The goal is a minimum direct gap of 1.272 eV, within 0.040 eV, among 10 sheets that contain tellurium. Each candidate is calculated in turn, using PBE+D3(BJ) in VASP. Earlier calculations give the mean nearest-neighbour distance of each candidate, listed below.

| candidate | form | mean nearest-neighbour distance (Å) |
|---|---|---|
| SnSb2Te2Se2 | single layer | 2.928 |
| MoTeSe | 4 layers | 2.598 |
| TeO2 | single layer | 1.936 |
| Sb2TeSe2 | parallel, Se over Te | 2.904 |
| InTe | parallel, Te over In | 2.825 |
| GaTe | parallel, Te over Te | 2.561 |
| YBiTe3 | 2 layers | 3.040 |
| BiSbTe2Se | parallel, Te over Bi | 2.976 |
| Bi3SbTe5Se | single layer | 3.005 |
| In2Te5 | single layer | 2.827 |

Guiding the search is a trend seen earlier in sheets that contain tellurium, whose members with a larger mean nearest-neighbour distance mostly show a smaller minimum direct gap.

Starting from BiSbTe2Se, the calculated minimum direct gap is 0.523 eV.

The value lies below the target. Next is MoTeSe, whose mean nearest-neighbour distance of 2.598 Å is smaller, and it gives 1.295 eV.

The search is therefore over: this crystal meets 1.272 eV.